We want to find the biaxial strain in the (0001) plane at which Hf5C4N (R-3m) has a mean nearest-neighbour distance of 2.303 Å, give or take 0.002 Å. To find it, we run r2SCAN calculations in VASP. The available settings are limited to 0, +1.2, +2.4 and +3.6 %.

We start at 0 % and get 2.279 Å. Our current value is too low, and stretching a crystal usually moves its atoms apart. The search therefore moves to +1.2 %, which gives 2.291 Å. A straight line through the last two runs reaches the target at about +2.4 %. The nearest setting available is +2.4 %, which gives 2.304 Å. The result is close enough to the target, so we are done after three runs.